## Finding a chosen density among crystals that contain lithium

Which of 12 crystals that contain lithium has a density of 5.85 g/cm³, within 0.10 g/cm³? The density is calculated for one candidate at a time. The calculations use CHGNet 0.3.0 in the chgnet package.

The table below shows the known mean atomic mass of each candidate.

| candidate | mean atomic mass (u) |
|---|---|
| Li2VCuS4 (P-42m) | 32.1 |
| Li4NbO4 (I4/m) | 20.5 |
| LiNbFeBiO6 (Pm) | 46.1 |
| Li2TiTeO6 (Pmm2) | 28.5 |
| NaLi4Ag3S4 (P-43m) | 41.9 |
| LiAg3Cl4 (P-43m) | 59.0 |
| LiInTe2 (I-42d) | 94.2 |
| LiFeP2O7 (P2_1) | 21.5 |
| LiMoP2O8 (P2_1/c) | 24.4 |
| LiAgSn2 (P-3m1) | 88.1 |
| LiBC (P6_3/mmc) | 9.9 |
| Li2NbVO6 (R-3) | 25.4 |

For crystals that contain lithium, earlier results link two properties. When the mean atomic mass is higher, the density is mostly higher. The search follows this trend. The search begins with Li4NbO4. The density is 3.08 g/cm³. This lies below the target. A higher mean atomic mass should help. LiAgSn2 is taken next, with a mean atomic mass of 88.1 u. The result is 5.92 g/cm³. This crystal meets the target of 5.85 g/cm³. The search is complete.